Task: among 12 films with (11-20) faces that contain sulfur, identify one whose ionisation energy is 4.8 eV to within 0.1 eV. The ionisation energy is obtained with PBEsol calculations in VASP 6.6.1, one crystal at a time. For reference, earlier calculations provide the mean nearest-neighbour distance of every candidate:

| candidate | crystal structure | film | mean nearest-neighbour distance (Å) |
|---|---|---|---|
| Cd4Te2SeS(11-20) | R3m | 11.0 Å | 2.6296 |
| CdPbSeS(11-20) | R3m | 4.0 Å | 2.5770 |
| Pb5Te2Se2S(11-20) | R3m | 6.6 Å | 2.7990 |
| ZnGaPS(11-20) | R3m | 3.8 Å | 2.2631 |
| Zn4SeS3(11-20) | P3m1 | 7.7 Å | 2.2808 |
| Zn4TeS3(11-20) | P3m1 | 5.9 Å | 2.3086 |
| MgHg2S3(11-20) | P3m1 | 4.1 Å | 2.4177 |
| Zn2Hg2SeS3(11-20) | – | 8 Å, Se at the surface | 2.3505 |
| Pb3SeS2(11-20) | P-3m1 | 4.2 Å | 2.7144 |
| Mg2Zn3Se2S3(11-20) | R3m | 3.9 Å | 2.3175 |
| MgZn2CdS4(11-20) | R3m | 5.9 Å | 2.3142 |
| Li2Ga2S3O(11-20) | – | 8 Å, O at the surface | 2.0024 |

We are guided by earlier results for films with (11-20) faces that contain sulfur: where the mean nearest-neighbour distance is larger, the ionisation energy is mostly lower.

1. The first candidate is Zn2Hg2SeS3(11-20). Its ionisation energy comes out at 5.7 eV.
2. Since the value exceeds the target, we choose a larger mean nearest-neighbour distance: Pb3SeS2(11-20) (2.7144 Å), which gives 4.8 eV.

That matches the target within the tolerance, and the search is complete after two runs.